This search concerned the share of Sn replaced by Sb needed for Ag3Sn (Pmmn) to reach a density of 9.36 g/cm³, within 0.01 g/cm³. The density was calculated with PET-OMat-S, using UPET. The calculations were restricted to the settings 0, 25, 50, 75 and 100 %, and no other values were accessible.

The first value obtained, at 50 %, was 9.39 g/cm³. The value was too high. Since one run alone did not show which way to go, a second run followed at 25 %, giving 9.41 g/cm³. The last step had gone the wrong way, so the next run was made on the other side, at 100 %. It gave 9.33 g/cm³. A straight line through the last two runs reached the target at about 72 %. The nearest available setting was 75 %, which gave 9.37 g/cm³. Since this fell within the tolerance, the search stopped after four runs.

The runs were recorded as follows, listed in the order of execution.

| share replaced (%) | density (g/cm³) |
|---|---|
| 50 | 9.39 |
| 25 | 9.41 |
| 100 | 9.33 |
| 75 | 9.37 |